MoTeSe (P-6m2): locating the biaxial strain in the (0001) plane that yields a chosen mean nearest-neighbour distance

The question is at which biaxial strain in the (0001) plane the mean nearest-neighbour distance of MoTeSe (P-6m2) reaches 2.6075 Å, within 0.0010 Å. Calculations with r2SCAN+D3(BJ) in VASP are used to answer it. It should be recorded that runs were possible at -4.5, -3, -1.5 and 0 % and at no other settings.

A first calculation was made at 0 %. It gave 2.6252 Å.

Given that stretching a crystal usually moves its atoms apart, a value that is too high indicates on which side the next setting should lie. Accordingly, −3 % was chosen and gave 2.6069 Å. This result falls within the accepted tolerance around the target of 2.6075 Å. No further setting was tested.